### Determination of the share of Nb replaced by V required for a given distance to the site's neighbours of TaNbC (P3m1)

The target is a distance to the site's neighbours of 2.208 Å for TaNbC (P3m1), with a tolerance of 0.005 Å. The share of Nb replaced by V is varied between runs, each calculated with PET-OMat-S in UPET. At settings other than 0, 11.11, 16.67 and 25 %, no runs could be done.

The first run, at 25 %, gives 2.101 Å.

The value from the first run is too low, and that run used the extreme setting. Accordingly, the search continues on the one remaining side with 11.11 %, which gives 2.114 Å.

The last step went in the right direction but not far enough. The next run is at 0 %, further along, and gives 2.211 Å.

The deviation from the target is now within the tolerance, and the search is concluded.

Each of the runs discussed above appears in the table below, in order of execution.

| share replaced (%) | mean distance to neighbours (Å) |
|---|---|
| 25 | 2.101 |
| 11.11 | 2.114 |
| 0 | 2.211 |